## Screening crystals that contain germanium by band gap

Which of these 9 crystals that contain germanium has a band gap of 1.39 eV, give or take 0.08 eV? We work through them one by one with AM05 runs in SIESTA.

Each candidate's mean nearest-neighbour distance is known from previous calculations and listed below.

| candidate | structure | mean nearest-neighbour distance (Å) |
|---|---|---|
| TiNiGe | half-Heusler | 2.42 |
| Si2GeSnO8 | Cmm2 | 1.83 |
| Si3GeO8 | R3m | 1.63 |
| Si2Ge3Pb | I-4m2 | 2.49 |
| TaGe | zinc blende | 2.50 |
| VAlGe | Fdd2 | 2.56 |
| W4Si5Ge3 | Cm | 2.61 |
| SiGe2Sn3N8 | Pm | 1.89 |
| ZnGeN2 | Pmc2_1 | 1.91 |

Earlier work on crystals that contain germanium suggests a rule of thumb: where the mean nearest-neighbour distance is larger, the band gap is mostly smaller. We follow it here.

1. We started with Si2Ge3Pb. Its band gap comes out at 0.00 eV.
2. Too low, so we chose ZnGeN2, with a smaller mean nearest-neighbour distance of 1.91 Å. It gives 1.39 eV.

That settles it: this is the crystal we were looking for.